Matching a wanted mean nearest-neighbour distance among crystals of space group Pmm2 that contain antimony

Among 12 crystals of space group Pmm2 that contain antimony, we look for one with a mean nearest-neighbour distance of 3.03 Å, within 0.03 Å. The mean nearest-neighbour distance is calculated with PBEsol in VASP for one candidate after another.

Each candidate's mean atomic mass is already available. The table below collects these values.

```json
[
  {"candidate": "AlGa3SbP3", "mean atomic mass (u)": 56.35},
  {"candidate": "In3SbP2", "mean atomic mass (u)": 88.03},
  {"candidate": "ZnPbSbP", "mean atomic mass (u)": 106.33},
  {"candidate": "Al2In4Sb3As3", "mean atomic mass (u)": 91.94},
  {"candidate": "Mn2Cu2GeSb", "mean atomic mass (u)": 71.89},
  {"candidate": "Al4Bi2SbP", "mean atomic mass (u)": 84.83},
  {"candidate": "In2BiSb", "mean atomic mass (u)": 140.09},
  {"candidate": "AlGaB2Sb4", "mean atomic mass (u)": 75.67},
  {"candidate": "Al4In4Sb5As3", "mean atomic mass (u)": 87.55},
  {"candidate": "TaBe2SbAs4", "mean atomic mass (u)": 77.55},
  {"candidate": "CeAuBiSb", "mean atomic mass (u)": 166.96},
  {"candidate": "In4B4Sb5As3", "mean atomic mass (u)": 83.51}
]
```

We let earlier results for crystals of space group Pmm2 that contain antimony guide the choice. In those, a higher mean atomic mass mostly came with a larger mean nearest-neighbour distance. Starting with In3SbP2, we obtain 2.60 Å. Too low, then, and so the next candidate should have a higher mean atomic mass. We take In2BiSb (140.09 u) and find 3.04 Å. The search is finished, since this crystal comes close enough to 3.03 Å. It took two runs.